### Matching a desired formation energy within a set of crystals that contain scandium

Among 10 crystals that contain scandium, I looked for one with a formation energy of -0.736 eV/atom within 0.060 eV/atom, calculating the formation energy with r2SCAN+D3(BJ) in the unnamed code for one candidate at a time. From earlier calculations, I compiled the mean nearest-neighbour distance of all candidates, as listed below.

```
candidate,structure,mean nearest-neighbour distance (Å)
ScInS3,P3m1,2.460
ScTaBi2Cl2,P2/m,2.659
ScSbTe3,P3m1,2.840
YSc2GaN4,I4/mmm,2.170
ScSiS3,P-31m,2.234
ScAgO2,P4/mmm,2.166
ScSbTeSe2,R3m,2.798
Y3Sc4N7,C2/m,2.260
ScSiSe3,P-31m,2.366
Ca2ScTaO6,P4/mmm,2.098
```

Earlier results for crystals that contain scandium show that those with a larger mean nearest-neighbour distance mostly have a higher formation energy. I used this trend to guide the choice of candidates. I began with ScInS3 and found a formation energy of -1.371 eV/atom. With the result too low, I selected ScTaBi2Cl2, which has a larger mean nearest-neighbour distance of 2.659 Å. It yielded -0.696 eV/atom. This agrees with -0.736 eV/atom within the tolerance, so no further candidates needed to be examined.